Which of 15 crystals of space group P6_3/mmc has a mean nearest-neighbour distance of 2.7722 Å, within 0.0600 Å? I worked through them one at a time with PET-OMat-S calculations in UPET.

I started from the mean atomic mass, which is known for all candidates:

| candidate | mean atomic mass (u) |
|---|---|
| Rb3As | 83 |
| Ti3Bi | 88 |
| ScInCu | 74 |
| YN | 51 |
| TiCo2 | 55 |
| SrPdAs | 90 |
| K3Sb | 60 |
| LaN | 76 |
| ScN | 29 |
| ScReC2 | 64 |
| Co3Ni | 59 |
| GaGeN2 | 43 |
| LiS | 20 |
| Pt3Sn | 176 |
| Na2LiSn | 43 |

Earlier results for crystals of space group P6_3/mmc suggest that the mean nearest-neighbour distance is mostly larger when the mean atomic mass is higher. That guided my choice.

The first run, on Pt3Sn, gives 2.8492 Å.

This is too high, so a crystal with a lower mean atomic mass is next: SrPdAs, with 90 u. It gives 2.7829 Å.

So this crystal is the answer, after two runs.